**How I found the biaxial strain in the (0001) plane for a chosen Fermi velocity in WP (WC type)**

To find the biaxial strain in the (0001) plane that brings the Fermi velocity of WP (WC type) to 7.62 ×10⁵ m/s (within 0.08 ×10⁵ m/s), I ran a series of PBEsol calculations in VASP. Runs are only possible at -3, -1.5, 0, +1.5 and +3 %, so I'll stick to those.

First I tried 0 %. That gives 6.87 ×10⁵ m/s. That falls short of the target. With only one run the direction is unknown, so I checked +3 %, which gives 5.89 ×10⁵ m/s. From a linear estimate on the last two runs, the target should be at about -2.3 %. I went with -3 %, the nearest option, and it gives 7.57 ×10⁵ m/s. Since this is within the tolerance, I ended the search here.